## A screen of crystals that contain aluminium for a chosen minimum direct gap

This search asks which of 14 crystals that contain aluminium reaches a minimum direct gap of 1.785 eV, within 0.100 eV. The minimum direct gap is computed for a single candidate at each step, with PBE+D3 in CP2K 2026.2.

Here is the volume per atom of each candidate, as found in earlier calculations.

```
candidate,volume per atom (Å³)
LaAlO3 (R-3c),11.0
Al2GaInN4 (I-4),12.0
Al4C3 (R-3m),11.4
GaAlP2 (P-4m2),20.6
GaAl3As4 (I-42m),23.3
BaAlSiH (P3m1),20.9
AlGaIn2S6 (P-6m2),21.2
GaAlAs2 (P3m1),23.3
CaAlSiH (P3m1),17.1
Al2SiO5 (Cmcm),9.4
GaAlP2 (P3m1),20.6
Al2GaBAs4 (Cm),21.2
K2NaAlAs2 (Ibam),27.0
AlGa2InSe6 (Cm),23.9
```

Earlier results give us a hint for crystals that contain aluminium. Those whose volume per atom is larger mostly have a minimum direct gap that is smaller, so we pick candidates with that in mind.

The search begins with BaAlSiH, which gives 1.336 eV.

We need to go up, so we try a smaller volume per atom: GaAlP2 (P-4m2) at 20.6 Å³, which gives 1.741 eV.

That meets the target of 1.785 eV, and this crystal is the one we were after.